**Finding the share of Zr replaced by Hf that gives Zr2SiC (Pmc2_1) the wanted formation energy**

This memo records a search for the share of Zr replaced by Hf at which Zr2SiC (Pmc2_1) reaches a formation energy of −0.4924 eV/atom, give or take 0.0050 eV/atom. All runs use PBEsol in the unnamed plane-wave code. Only the following settings can be run: 0, 25, 50, 75 and 100 %.

The first run, at 75 %, gives −0.4717 eV/atom.

Too high. A single run gives no direction, so I added a run at 50 % and got −0.4955 eV/atom.

That is within tolerance, so I stopped there.

An interpolation between the runs puts the exact value of −0.4924 eV/atom at about 53.3 %.